## Finding the thickness of a film with (001) faces at which MoGe2 (Pnma) reaches a target work function

Using CP2K at the rev-vdW-DF2 level, I search for the thickness of a film with (001) faces that brings the work function of MoGe2 (Pnma) to 4.166 eV, with a tolerance of 0.005 eV. The structures used here had been relaxed beforehand with PBEsol, a different method. Calculations were feasible at 4.3, 8.5, 12.8 and 17.1 Å and at no other setting.

A first calculation at 4.3 Å results in 4.231 eV.

My first result, obtained at one limit of the settings, exceeded the target. With only one direction left to explore, I ran 8.5 Å next and obtained 4.167 eV. This is close enough to 4.166 eV to meet the tolerance, and I stopped there.